### Screening films with (0001) faces for a target minimum direct gap

For 11 films with (0001) faces I look for a minimum direct gap of 3.6 eV, allowing 0.1 eV. The minimum direct gap is calculated in VASP 6.6.1 with PBE, one candidate after another. For each candidate, the table gives its mean nearest-neighbour distance from earlier calculations.

```
candidate	crystal structure	film	mean nearest-neighbour distance (Å)
La2Cl3F3(0001)	–	9 Å, F at the surface	2.601
Na3Sb(0001)	P6_3/mmc	4.8 Å	3.067
Si5Se2O8(0001)	–	9 Å, Se at the surface	1.687
Cu3AgO2(0001)	–	12 Å, O at the surface	1.922
Te(0001)	P3_221	6.0 Å	3.097
ZnSnO3(0001)	R-3	4.8 Å	1.955
Tl6TeO6(0001)	R-3	11.2 Å	2.165
Mg3Zn2O5(0001)	–	11 Å, Zn at the surface	2.034
SrZnCdP2(0001)	–	15 Å, Zn at the surface	2.711
AlN(0001)	P6_3/mmc	8.4 Å	1.914
HfC(0001)	P6_3/mmc	4.6 Å	2.157
```

I choose candidates with the help of earlier results for films with (0001) faces: in these, the mean nearest-neighbour distance and the minimum direct gap mostly move in opposite directions, so a larger mean nearest-neighbour distance points to a smaller minimum direct gap. Te(0001) comes first and gives 0.9 eV. To bring the value up I take Mg3Zn2O5(0001), whose mean nearest-neighbour distance of 2.034 Å is smaller. It yields 2.1 eV. Since the result lies below the target, I choose a candidate with a smaller mean nearest-neighbour distance. It is AlN(0001) (1.914 Å), and the result is 3.6 eV. With 3.6 eV, AlN(0001) meets the target of 3.6 eV. The search took three runs.